### Adjusting the biaxial strain in its plane to reach a target mean nearest-neighbour distance in GeSeS (single layer)

Here it is shown how the biaxial strain in its plane can be found at which the mean nearest-neighbour distance of GeSeS (single layer) equals 2.486 Å to within 0.002 Å. Each run is a calculation with PBEsol in GPAW. For this question, the settings at which runs can be carried out are -2, -1, 0, +1 and +2 %, and no others.

To begin with, a calculation is made at 0 %. It gives 2.463 Å. So far the result is too low. It is known that stretching a crystal usually moves its atoms apart. Accordingly, +2 % is tried next, and 2.486 Å is obtained. The target is therefore met within the tolerance, and the search ends here after two runs.